We search among 10 crystals that contain niobium for one with a formation energy of −0.347 eV/atom within 0.060 eV/atom, computing one candidate after the other with PET-OMat-S in UPET 0.3.1.

For each candidate, the table gives the mean nearest-neighbour distance known from earlier calculations.

| candidate | mean nearest-neighbour distance (Å) |
|---|---|
| Ti4NbN5 (R-3m) | 2.1336 |
| Hf2Nb2CN3 (Pm) | 2.2136 |
| Mg2NbBiN4 (I-4m2) | 2.2274 |
| Ti2NbAl8 (Cm) | 2.7232 |
| Zr4NbCrN6 (P-3m1) | 2.2301 |
| NbWMo2 (C2/m) | 2.7678 |
| TaNb5C2N4 (Cm) | 2.1151 |
| Nb4BP2N (P-3m1) | 2.3391 |
| NbPt (Pmma) | 2.8169 |
| NbW2 (I4/mmm) | 2.7736 |

To choose candidates, we use a trend from earlier results: among crystals that contain niobium, a larger mean nearest-neighbour distance mostly comes with a higher formation energy.

The search begins with NbW2 and obtains −0.045 eV/atom. We need a smaller mean nearest-neighbour distance and take Ti2NbAl8, with 2.7232 Å. It returns −0.350 eV/atom. With this the target −0.347 eV/atom is reached, and this crystal is our answer. The search uses two runs.